Our question is at what biaxial strain in the (001) plane the band gap of Y2SiGeO7 (Pm) reaches 4.170 eV, allowing a tolerance of 0.006 eV. To answer it, we run calculations with PBE in CP2K 2026.2. Only -2, -1, 0, +1 and +2 % are available as settings for the runs, and any answer must be chosen from among them.

To get started, we calculate at 0 % and obtain 4.188 eV.

This is too high, but from a single run we cannot yet tell which way to go, so we make a second run at +2 %. It gives 4.117 eV.

The target now lies between the results at 0 % and +2 %, so the next run is at +1 %, which lies between them. It gives 4.158 eV.

The search stops at this point because the target 4.170 eV falls between the results of the neighbouring settings 0 % and +1 %, and both lie outside the tolerance. The closer one is +1 %, giving 4.158 eV. Interpolating along a straight line between the two results places the target at about +0.6 %.